This search looks for the strain along [001] under uniaxial stress at which the uniaxial stress of In2TeS (Fmmm) comes to -0.287 GPa, within 0.050 GPa. Each run uses r2SCAN in VASP. Only the values -1.6, -0.8, +0.8 and +1.6 % can be sampled in the calculations.

A first run at -1.6 % yields -0.538 GPa. The last value was too low. It is known that more stretching needs more tensile stress. This points to -0.8 % as the next setting. The run gave -0.265 GPa. The result is within the tolerance, so the search stops. In total we made two runs.